Calculations with PBEsol, performed in the unnamed plane-wave code, are used to find the pressure at which MoSiC2 (P3m1) has a lattice parameter a of 3.06 Å, allowing a deviation of 0.01 Å. Calculations are available only at the settings 0, 4, 8, 12 and 16 GPa.

The search begins at 0 GPa, where the result is 3.10 Å. The value so far is too high. Since pressure usually shortens the lattice parameters, the next run used 4 GPa, which gave 3.08 Å. A straight line fitted to the previous two runs crosses the target at about 8.0 GPa. The next calculation uses the closest available setting, 8 GPa, and yields 3.06 Å. That result is within the tolerance, and the search is complete after three runs.

All of the runs described so far are collected in the following table in the order in which they were made.

| pressure (GPa) | a (Å) |
|---|---|
| 0 | 3.10 |
| 4 | 3.08 |
| 8 | 3.06 |